**Finding a set band gap among crystals that contain arsenic**

Target: a band gap of 0.870 eV, within 0.060 eV. Candidates: 10 crystals that contain arsenic. Each is calculated in turn with HSEsol in VASP. Before these calculations, all structures had been relaxed with r2SCAN. Known mean atomic mass for each candidate:

| candidate | structure | mean atomic mass (u) |
|---|---|---|
| Al6As5P | Pm | 47.29 |
| Tl3AsSe3 | R3m | 132.14 |
| Ga2InSb2As | I-4m2 | 95.45 |
| B6AsP5 | Cm | 24.55 |
| Al5InAs5P | Pm | 54.61 |
| AlInAs2 | P3m1 | 72.91 |
| Cu2AgAsS4 | I-4 | 54.77 |
| Mg3As2 | Pn-3m | 44.55 |
| Al3Sb2As | Cmcm | 66.56 |
| Ga2In4As3P3 | P3m1 | 76.37 |

For crystals that contain arsenic, earlier results indicate that the band gap is mostly smaller where the mean atomic mass is higher. The search uses this to decide which candidate to try. Al5InAs5P is calculated first. It gives 1.756 eV. Too high. Next is a crystal with a higher mean atomic mass, Ga2InSb2As at 95.45 u. Result: 0.387 eV. A straight line through the last two points meets the target near a mean atomic mass of 81.04 u. Among those left, Ga2In4As3P3 is nearest with 76.37 u. Its result is 0.691 eV. Linear estimate: a mean atomic mass of about 65.14 u. Nearest remaining candidate: Al3Sb2As, with 66.56 u. Result: 0.000 eV. Al3Sb2As goes against the rule of thumb. Its result is further from the target. The mean atomic mass alone does not decide. The search continues. We are below the target, so we move to Cu2AgAsS4, with a lower mean atomic mass of 54.77 u. Its result is 0.854 eV. Cu2AgAsS4 gives 0.854 eV, which meets the target. Total: five runs.